# Target volume per atom of GeSe2 (I-42d): determination of the biaxial strain in the (001) plane

Target: a volume per atom of 30.403 Å³ for GeSe2 (I-42d), within 0.030 Å³, set by biaxial strain in the (001) plane. Runs use PET-OMat-S in UPET. The accessible settings are limited to 0, +0.8, +1.6 and +2.4 %.

A first run at +2.4 % yields 30.631 Å³.

The current value is too high. It is known that stretching a crystal usually gives it more volume, so the search moves to +1.6 % and obtains 30.396 Å³. The result is within the tolerance, so the search stops here, after two runs.